The aim is to find, among 14 crystals of space group C2 that contain nitrogen, a crystal with an effective electron mass of 0.506 mₑ, to within 0.020 mₑ. Each candidate is calculated in turn with PBEsol in VASP. I start from the band gaps of the candidates, which earlier calculations provide:

```
candidate,band gap (eV)
Si3Sn3N8,1.23
YSc2Al3N6,0.78
NaLi3H8N4,2.62
AlBN2,2.60
YSc4Al4GaN10,0.95
Mg3Zn3Al4N8,1.88
Mg3ZnC4N8,3.76
Sc3InB2N6,0.68
Y2ScAl2GaN6,0.99
Ga4N3F3,1.29
InAlN2,0.97
YSc2Ga3N6,1.35
Y4N3F3,1.62
Hf3Si3N8,1.72
```

Among crystals of space group C2 that contain nitrogen, a larger band gap has mostly gone with a larger effective electron mass in earlier results. This guides which candidate I try next.

The first candidate is Mg3Zn3Al4N8, and its effective electron mass comes out as 0.224 mₑ. Below the target, so the next candidate should have a larger band gap. NaLi3H8N4, at 2.62 eV, gives 0.519 mₑ. The result is close enough to 0.506 mₑ. I take this crystal as the answer.